The aim is to find the strain along [110] under uniaxial stress at which Si7Sn (P-43m) attains a volume per atom of 23.102 Å³, to within 0.007 Å³. Calculations with GFN1-xTB in tblite provide the answer. Only the settings 0, +0.5, +1 and +1.5 % enter the calculations, so the answer must come from among them.

A first run at 0 % returns 22.960 Å³. The current result is too low, and stretching a crystal usually gives it more volume. The next run therefore uses +0.5 % and yields 23.006 Å³. The linear estimate from the last two runs points to about +1.54 %. We run the nearest available setting, +1.5 %, and obtain 23.101 Å³. This is within the tolerance of the target value, so the search ends.